### Data on Cu2HgSiS4 (I-42m): pressure and the resulting band gap

The band gap of Cu2HgSiS4 (I-42m) is to be brought to 1.572 eV, within 0.010 eV, by adjusting the pressure. Each setting is calculated with r2SCANh using VASP. The geometries were taken from an earlier relaxation with HSE06. Calculations are available only at the following settings: 0, 2, 4, 6 and 8 GPa.

A first calculation at 0 GPa gives 1.403 eV.

With the first value too low at an end of the available range, all remaining settings lie on one side of it. Next comes 4 GPa, at which the result is 1.571 eV.

This value is acceptable, being within the tolerance, and the search concludes with two runs in all.